We have 9 point defects in crystals that contain mercury and want one whose substitution energy is -1.7 eV, give or take 0.1 eV. We calculate the substitution energy for one candidate after another with SevenNet-l3i5 in SevenNet.

Here is the distance to the site's neighbours for each candidate, taken from earlier calculations.

```
candidate    crystal structure                             defect  mean distance to neighbours (Å)
Hg2SeS                    P3m1         Al-doped, cell of 32 atoms                             2.42
HgSb2O6                  P-31m         Si-doped, cell of 27 atoms                             1.82
Cu2HgSiTe4               I-42m         In-doped, cell of 40 atoms                             2.81
GaCuHg2Se4                 I-4         Sn-doped, cell of 40 atoms                             2.62
Cd2Hg2Te3Se                R3m         Sb-doped, cell of 32 atoms                             2.98
Cu2HgSnSe4               I-42m         In-doped, cell of 40 atoms                             2.65
CuAgHgSiSe4                I-4         Zn-doped, cell of 32 atoms                             2.59
HgSO4                        –  Al-doped, sheet, cell of 24 atoms                             1.77
Ga2HgS4                    I-4         Al-doped, cell of 35 atoms                             2.31
```

For point defects in crystals that contain mercury, earlier results tell us something useful: when the distance to the site's neighbours is larger, the substitution energy is mostly higher too. So we let the distance to the site's neighbours steer the search.

Our first calculation, for Al-doped HgSO4, gives a substitution energy of -6.0 eV.

Too low. We move to a larger distance to the site's neighbours and take In-doped Cu2HgSnSe4, whose distance to the site's neighbours is 2.65 Å. It gives -0.3 eV.

Fitting a straight line to the last two results, we land at a distance to the site's neighbours of roughly 2.43 Å. Among those left, Al-doped Hg2SeS is closest with 2.42 Å, and it gives -1.7 eV.

That matches what we want, so this crystal is our answer.